# Finding a target minimum direct gap among crystals of space group I4_1/a

We look for a crystal with a minimum direct gap of 4.1 eV, allowing 0.2 eV, among 11 crystals of space group I4_1/a. One candidate at a time is calculated with LDA in Quantum ESPRESSO. The table below lists the mean nearest-neighbour distance of each candidate, taken from earlier calculations.

```
candidate	mean nearest-neighbour distance (Å)
BaWO4	1.94
SrAu2Se4	2.55
SrAu2O4	2.07
WPbO4	1.92
ZrHfO4	2.06
HfSiO4	1.72
CaWO4	1.89
CaAu2Se4	2.53
SrWO4	1.91
HfGeO4	1.82
BaAu2Se4	2.56
```

Earlier data on crystals of space group I4_1/a show a tendency that helps here. Those with a larger mean nearest-neighbour distance mostly have a smaller minimum direct gap, and the next candidate is chosen accordingly. The first candidate is BaAu2Se4, with a minimum direct gap of 0.5 eV. The value is too low. A smaller mean nearest-neighbour distance should help, so BaWO4 (1.94 Å) is next. Its result is 4.7 eV. A linear estimate through the last two results gives a mean nearest-neighbour distance of about 2.03 Å. Next is ZrHfO4, with 2.06 Å, the closest among the remaining candidates. The result is 4.2 eV. The search ends with this crystal, after three runs.